Finding the biaxial strain in the (11-20) plane that gives Mg4Zn3O7 (R3m) a chosen volume per atom

At which biaxial strain in the (11-20) plane does the volume per atom of Mg4Zn3O7 (R3m) reach 9.41 Å³, within 0.02 Å³? Calculations with CHGNet 0.3.0 in the chgnet package answer this. Only the settings -4.5, -3, -1.5 and 0 % are available for runs.

The first run, at 0 %, gives 9.86 Å³. It is known that stretching a crystal usually gives it more volume. As the value obtained so far is too high, the search moves to -3 %, and the result there is 9.55 Å³. Drawing a straight line through the two latest points puts the target at roughly -4.4 %. At -4.5 %, the nearest available setting, the result is 9.40 Å³. This is within the tolerance of the target, so the search ends after three runs.